Locating the target formation energy in a screen of crystals of space group C2

This report tracks a search among 14 crystals of space group C2 for a formation energy of 0.46 eV/atom within 0.10 eV/atom, using PBE in VASP 6.6.1, one candidate per run. The table lists the volume per atom of each candidate as obtained in earlier calculations.

```
candidate     volume per atom (Å³)
GeSnPb6C4                     24.3
Li4SiCO6                      10.6
YScIn2N4                      13.1
Mn6BP                         10.3
Al2Ga4AsP2N3                  15.8
GeTe4C                        35.6
NdMn2P2                       16.6
LiTaNbAgO6                    13.5
ScMn3Ga7                      16.1
Ta3WSi2                       15.9
NaYC2O6                       12.5
Ag4SiCO6                      16.2
YScSi2O7                      12.5
CsCrP2Se7                     31.8
```

The choice is guided by earlier results for crystals of space group C2: there, a larger volume per atom mostly means a higher formation energy.

YScSi2O7 comes first and gives −3.21 eV/atom. The result is below the target, so the next candidate has a larger volume per atom. GeTe4C, at 35.6 Å³, gives 0.52 eV/atom. The target of 0.46 eV/atom is met, and the search ends with this crystal.